To find the strain along [11-20] under uniaxial stress giving TiGeO4 (P-3m1) a band gap of 3.042 eV (tolerance 0.010 eV), a series of PBEsol calculations was carried out in Quantum ESPRESSO. The settings open to calculation are limited to 0, +0.75, +1.5 and +2.25 %.

A first run at 0 % yields 3.108 eV.

With the first result too high at an end of the range, only one side of the settings was left to try. Setting +1.5 % came next and yielded 2.982 eV.

The last two runs, joined by a straight line, reach the target at approximately +0.79 %. The next run is therefore at +0.75 %, which gives 3.040 eV.

That is close enough to the target of 3.042 eV, and the search stops after three runs.

For reference, the runs are summarised here in the sequence in which they were made.

```
strain (%)  band gap (eV)
0                   3.108
1.5                 2.982
0.75                3.040
```